Our goal is a crystal with an effective hole mass of 1.482 mₑ, allowing 0.040 mₑ either way. There are 12 crystals that contain lead to choose from, and each calculation, done with rev-vdW-DF2 in Quantum ESPRESSO 7.5, covers one of them.

The table below lists the minimum direct gap of each candidate, known from earlier calculations.

```
candidate	structure	minimum direct gap (eV)
PbSnS2	R3m	0.897
MgPbS2	P3m1	1.571
CaPbCl4	P4/nmm	3.286
SnPbO2	Cmc2_1	1.678
MgPbSe2	P3m1	1.395
SnPbI4	R-3m	1.889
Zn2PbTe3	P3m1	1.250
PbC2O4	P-1	2.755
SnPbCl4	P2/m	2.490
Sr2Pb2SO3	Fmm2	0.650
TiZnPbO4	I4mm	0.441
TiPbSeC	R3m	0.788
```

For crystals that contain lead, earlier results show the minimum direct gap and the effective hole mass mostly rising together, so a larger minimum direct gap suggests a larger effective hole mass. That guides our choice.

The first candidate is MgPbSe2. Its effective hole mass comes out as 0.821 mₑ.

This is too low, so a crystal with a larger minimum direct gap is chosen next: PbC2O4, with a minimum direct gap of 2.755 eV. It gives 1.477 mₑ.

So this crystal is the one we were looking for.